Search among 9 crystals that contain lithium for a longitudinal speed of sound of 4.52 km/s within 0.05 km/s, calculating one candidate at a time with PBEsol in SIESTA. The candidates, with mean atomic mass as already known:

| candidate | structure | mean atomic mass (u) |
|---|---|---|
| SrLiN | P4_2/mmc | 36.19 |
| Li8TeS3 | Pm-3m | 23.28 |
| LiZnP | half-Heusler | 34.43 |
| CaLi4CdSi2 | R-3m | 29.55 |
| SrLi2GeS4 | I-42m | 37.80 |
| LiTaO3 | R3c | 47.18 |
| CaLi4CdSn2 | R-3m | 52.21 |
| LiCuAg | Imma | 59.45 |
| NaLi4Ag3S4 | P-43m | 41.88 |

For crystals that contain lithium, earlier results link a higher mean atomic mass mostly to a lower longitudinal speed of sound, which guides the next choice. The first candidate, CaLi4CdSn2, gives 3.82 km/s. That is too low, so the next candidate has a lower mean atomic mass: NaLi4Ag3S4, with 41.88 u. It gives 4.54 km/s. This is the crystal sought, found after two runs.